Screening crystals of three elements for a chosen minimum direct gap

The target is a minimum direct gap of 7.719 eV, within 0.200 eV, among 13 crystals of three elements. Each candidate is calculated separately with PBE0@PBE in GPAW 26.7.0. The crystal structures come from an earlier relaxation with PBEsol.

For all candidates the mean atomic mass is known beforehand:

```
candidate         structure  mean atomic mass (u)
CdHgS2                P-4m2                 94.28
MgZn3O4                  Cm                 35.56
Sn4Se3S5                 Cm                 72.67
TaAlO4                 C2/m                 45.32
LiNbO3     cubic perovskite                 29.57
CdZnS2                P-4m2                 60.48
GaPO4                   I-4                 27.45
Zn2Sn3O8               C2/m                 47.30
Zr5SiN8                 I-4                 42.59
HfSnO4                P-4m2                 60.20
MgZn3S4                  Pm                 43.59
CdSe3C                 R-3c                 72.27
Zr4HfO10               I4/m                 46.89
```

Among crystals of three elements, a higher mean atomic mass mostly goes with lower values of minimum direct gap, according to earlier results. The search uses this.

First comes Zn2Sn3O8, which gives 3.952 eV. That is too low, so a crystal with a lower mean atomic mass comes next: GaPO4, with 27.45 u. It gives 7.786 eV. The search therefore ends here with the crystal sought.